Among 10 crystals of space group Imm2, a crystal with a Debye temperature of 339.9 K, to within 10.0 K, was sought. Candidates were calculated one after another with PET-OMat-S, using UPET 0.3.1.

Earlier calculations had already provided the mean nearest-neighbour distance for each candidate, as shown below.

```
candidate      mean nearest-neighbour distance (Å)
Al2GaP2N                                     2.184
TaNbWC3                                      2.200
TaNbMoC3                                     2.199
Al6Co2NiPtRh2                                2.514
TaNb2CN2                                     2.181
TiNb3N2                                      2.085
Ga5As4N                                      2.289
B5Sb3As2                                     2.154
Al3P2N                                       2.079
SrEuSi2Ge2                                   2.656
```

Earlier work on crystals of space group Imm2 had shown a general tendency for a larger mean nearest-neighbour distance to accompany a lower Debye temperature, and the search followed this tendency. Starting with TaNbMoC3, the calculation gave 616.6 K. The value lay above the target, so the search moved to a larger mean nearest-neighbour distance. For SrEuSi2Ge2, with 2.656 Å, the calculation gave 236.5 K. A linear estimate based on the last two results gave a mean nearest-neighbour distance of about 2.532 Å. The candidate Al6Co2NiPtRh2, with 2.514 Å, was closest and resulted in 340.9 K. This crystal satisfied the requirement of 339.9 K, and the search closed after three runs.